# A wanted substitution energy among lead-doped crystals: work so far

Among 9 lead-doped crystals, I am looking for one with a substitution energy of 5.864 eV, within 0.300 eV. I calculate the substitution energy one candidate at a time with PET-MAD-S 1.6 in UPET 0.3.1.

For each candidate, the distance to the site's neighbours from earlier calculations is listed below.

| candidate | crystal structure | defect | mean distance to neighbours (Å) |
|---|---|---|---|
| Al3In | I4/mmm | Pb-doped, cell of 32 atoms | 3.12 |
| Ta2Al5Ag | P4/mmm | Pb-doped, cell of 32 atoms | 2.89 |
| Ti4O5 | I4/m | Pb-doped, cell of 36 atoms | 2.41 |
| ZrHfTi2N4 | I4/mmm | Pb-doped, cell of 32 atoms | 2.35 |
| La4Sb3 | I-43d | Pb-doped, cell of 28 atoms | 3.36 |
| HfTi2N3 | I4/mmm | Pb-doped, cell of 30 atoms | 2.37 |
| BaZnPdSb2 | P4/nmm | Pb-doped, cell of 30 atoms | 2.82 |
| CuSbS2 | Pnma | Pb-doped, cell of 32 atoms | 2.75 |
| GaInTe2 | R-3m | Pb-doped, cell of 52 atoms | 3.18 |

To choose the next candidate, I relied on earlier results for lead-doped crystals: in these, a larger distance to the site's neighbours mostly comes with a lower substitution energy. The first calculation, for Pb-doped Ta2Al5Ag, gives 0.286 eV. The value is too low. So the next pick is Pb-doped ZrHfTi2N4, whose distance to the site's neighbours is smaller, at 2.35 Å. It gives 8.134 eV. A straight line through the last two results puts the target at a distance to the site's neighbours of about 2.51 Å. Of the remaining candidates, Pb-doped Ti4O5 comes nearest (2.41 Å), and it gives 5.656 eV. I therefore ended the search here, since this is the crystal I set out to find.